The aim is to find, among 14 films that contain scandium, one whose band gap is 0.559 eV to within 0.100 eV. Each candidate is calculated in turn with PBE, using VASP 6.6.1.

From earlier calculations, the mean nearest-neighbour distance is already known for every candidate:

| candidate | crystal structure | film | mean nearest-neighbour distance (Å) |
|---|---|---|---|
| ScCoTe(110) | half-Heusler | 10.7 Å | 2.529 |
| ScGaO3(100) | C2/m | 19.0 Å | 1.906 |
| YScN2(010) | C2/m | 6.7 Å | 2.131 |
| Sc2AlN3(10-10) | P-3m1 | 8.1 Å | 2.010 |
| LaLu2ScO6(11-20) | – | 8 Å, Sc at the surface | 2.094 |
| Y2ScNbO7(010) | Cm | 9.6 Å | 1.960 |
| ScAlGaN3(001) | – | 13 Å, Ga at the surface | 2.027 |
| ScCoSi(010) | Pnma | 8.0 Å | 2.374 |
| Sc3In2N5(110) | I4/mmm | 4.6 Å | 2.186 |
| ScCu(110) | CsCl type | 18.5 Å | 2.743 |
| MgScGaO4(11-20) | R3m | 6.7 Å | 1.940 |
| ScInO3(11-20) | R3c | 10.9 Å | 2.068 |
| ScAsO4(110) | I4_1/amd | 4.8 Å | 1.791 |
| ScCuTe2(11-20) | P3m1 | 6.3 Å | 2.656 |

Past results for films that contain scandium point the way: a larger mean nearest-neighbour distance has mostly come with a smaller band gap, and the choice follows from that.

First up is MgScGaO4(11-20), with a band gap of 3.089 eV. The result is too high, so the next mean nearest-neighbour distance should be larger. ScCoTe(110) has 2.529 Å. It gives 0.145 eV. Following a straight line through the two latest results, we aim for a mean nearest-neighbour distance of about 2.446 Å. That points to ScCoSi(010) (2.374 Å), which gives 0.000 eV. The result for ScCoSi(010) moved away from the target, against the rule of thumb, so the mean nearest-neighbour distance is clearly not all that counts. We carry on with the search. Since the value is too low, we pick Sc3In2N5(110) with its smaller mean nearest-neighbour distance (2.186 Å) and obtain 0.505 eV. This is the crystal we were looking for, so the search stops here.